This search asks at which biaxial strain in the (0001) plane Zr2Nb6C3N5 (P3m1) reaches an in-plane stress of 10.2 GPa, within 1.0 GPa. Quantum ESPRESSO 7.5 with PBE supplies the values. Only the settings -3, -1.5, +1.5 and +3 % are available for a run, and the search stays within them.

The first run, at +1.5 %, gives 5.8 GPa. The current result is too low. Since more stretching needs more tensile stress, the next run moves to +3 %, which gives 10.3 GPa. That is close enough to the target of 10.2 GPa, and the search ends here.